Here we search among 10 crystals of three elements for one with a density of 5.36 g/cm³, within 0.04 g/cm³. Each candidate is calculated in turn with PET-OMat-S+D3(BJ) in UPET 0.3.1.

For every candidate we already know the mean atomic mass, given in the following table.

```json
[
  {"candidate": "CsInTe3", "structure": "P2_1/c", "mean atomic mass (u)": 126},
  {"candidate": "BaLiBi", "structure": "P-62m", "mean atomic mass (u)": 118},
  {"candidate": "Ga4In3P7", "structure": "R3m", "mean atomic mass (u)": 60},
  {"candidate": "AlGa2N3", "structure": "Cmc2_1", "mean atomic mass (u)": 35},
  {"candidate": "GaInSe2", "structure": "C2/m", "mean atomic mass (u)": 86},
  {"candidate": "CdZnS2", "structure": "P-4m2", "mean atomic mass (u)": 60},
  {"candidate": "AlIn2Sb3", "structure": "Imm2", "mean atomic mass (u)": 104},
  {"candidate": "AlInSe2", "structure": "Cm", "mean atomic mass (u)": 75},
  {"candidate": "Ga2InAs3", "structure": "P6_3mc", "mean atomic mass (u)": 80},
  {"candidate": "Ga8Se5S3", "structure": "Pm", "mean atomic mass (u)": 66}
]
```

Earlier results for crystals of three elements show that those with a higher mean atomic mass mostly have a higher density, and we use this to guide the choice. GaInSe2 goes first, with a density of 5.65 g/cm³. The result is above the target, so we pick a crystal with a lower mean atomic mass. Ga8Se5S3, at 66 u, gives 4.63 g/cm³. Going by a linear estimate through the last two results, the target lies at a mean atomic mass near 80 u. Among the remaining crystals, Ga2InAs3 is closest with 80 u, and it gives 5.34 g/cm³. Its value matches the target of 5.36 g/cm³ within the tolerance, so this is the crystal the search was meant to find.